The question here is at which biaxial strain in the (0001) plane the Drude plasma energy of Ti (hcp) reaches 3.74 eV, within 0.01 eV. We'll answer it with PBE calculations in VASP 6.6.1. The runs are limited to -2.4, -1.6, -0.8 and 0 %, with nothing in between.

At 0 %, the result is 3.81 eV. Here the first run already used the outermost setting and landed too high. With only one side left to try, we take -1.6 %, and the result is 3.74 eV. This is close enough to 3.74 eV, within the tolerance, so the search is done after two runs.